Which of the crystals that contain gold meets a set volume per atom

Target: a volume per atom of 18.2 Å³, within 0.4 Å³, from a pool of 15 crystals that contain gold. Each run covers one candidate, using SevenNet-l3i5 in SevenNet.

For guidance, the known mean atomic mass of every candidate is listed here.

| candidate | mean atomic mass (u) |
|---|---|
| LaGaAu2O4 (C2/m) | 83.3 |
| In3Ag2AuSn2 (Pm) | 124.3 |
| La2YAu3O6 (C2/m) | 87.8 |
| ScAuF4 (R-3m) | 53.0 |
| Ag4Au4Sn (Imm2) | 148.7 |
| Li4Mg2GaAu (R3m) | 42.9 |
| AuPt4 (R-3m) | 195.5 |
| Ni4CuAuSn2 (Amm2) | 91.6 |
| In2Ag2Au3Sn3 (Pm) | 139.2 |
| LiAuB2C2 (P-3m1) | 41.6 |
| AlAuHgO4 (R3m) | 69.8 |
| LuZrAu4 (C2/m) | 175.7 |
| Mg4AgAu3 (Im-3m) | 99.5 |
| InAuO (P4/mmm) | 109.3 |
| TiAu (P4/nmm) | 122.4 |

Earlier results for crystals that contain gold show that those with a higher mean atomic mass mostly have a larger volume per atom. This guides the choice of candidates. Starting from In2Ag2Au3Sn3, the calculated volume per atom is 23.5 Å³. With the result too high, we turn to AlAuHgO4, which has a lower mean atomic mass (69.8 u). Result: 13.0 Å³. A linear estimate based on the last two results gives a mean atomic mass of about 104.2 u. Of the remaining crystals, Mg4AgAu3 is closest at 99.5 u, and its result is 18.2 Å³. The search is therefore over: this crystal meets 18.2 Å³.